**Finding the strain along [11-20] under uniaxial stress at which AlGa5N6 (P31m) reaches a target density**

The task is to find the strain along [11-20] under uniaxial stress at which AlGa5N6 (P31m) has a density of 5.44 g/cm³, to within 0.01 g/cm³. Each run uses PBE in VASP. Runs can only be done at -2, -1, 0, +1 and +2 %. Nothing in between is available.

We start at 0 % and obtain 5.50 g/cm³.
We know that stretching a crystal usually lowers its density. With the value so far too high, the next setting to try is +1 %. It gives 5.47 g/cm³.
A straight line through the two latest runs crosses the target at about +2.0 %. The run at +2 %, nearest to this, gives 5.44 g/cm³.
The target of 5.44 g/cm³ is met within the tolerance, and the search finishes after three runs.

For reference, the runs are collected here in the order in which they were carried out.

| strain (%) | density (g/cm³) |
|---|---|
| 0 | 5.50 |
| 1 | 5.47 |
| 2 | 5.44 |